Search over biaxial strain in the (111) plane for ZrCu (CsCl type): the Fermi velocity should come to 3.033 ×10⁵ m/s within 0.007 ×10⁵ m/s. Calculations: PBEsol, GPAW 26.7.0. The available settings are -2, -1, 0, +1 and +2 %, and no runs can be made at other values.

Initial setting 0 % gives 2.975 ×10⁵ m/s. Too low. One run does not show which way to go, so a second run is made at +2 %: 2.898 ×10⁵ m/s. The step went the wrong way, so the next run is at -2 %. Result: 3.046 ×10⁵ m/s. Bracketed by -2 % and 0 %. Next run at -1 %, between them, gives 3.012 ×10⁵ m/s. No setting meets the tolerance. The target of 3.033 ×10⁵ m/s lies between the results for -2 % and -1 %, two neighbouring settings, but neither is close enough. The closer one is -2 %, at 3.046 ×10⁵ m/s. A straight line between the two results reaches 3.033 ×10⁵ m/s at about -1.6 %.